### Finding the right pressure for a target change in volume per atom of HfNb3Si4 (Pmmm)

The question here: at what pressure does the change in volume per atom of HfNb3Si4 (Pmmm) reach -2.46 %, within 0.30 %? We answer it with PBEsol calculations in VASP. Only the settings 4, 8, 12 and 16 GPa can actually be computed here.

At 8 GPa, the first result is -4.40 %. That is too low, and one run cannot tell us which way to go, so we try 16 GPa next. It gives -8.06 %. From a linear estimate, the target should lie near 3.8 GPa. The closest setting available is 4 GPa, giving -2.32 %. This lands close enough to -2.46 %, and we stop.